We want the thickness of a film with (101) faces at which NaGaTe2 (I4/mcm) has an ionisation energy of 4.859 eV, give or take 0.006 eV. I used PBEsol in CP2K 2026.2 to find it. I can only run it at 7.8, 10.4, 13 and 15.5 Å.

I started at 13 Å. That gives 4.931 eV.

That is too high. One run doesn't show which way to go, so I made a second one at 10.4 Å. It gives 4.933 eV.

That step went the wrong way. So I tried 15.5 Å, on the other side. It gives 4.859 eV.

This one is within the tolerance. The search is finished.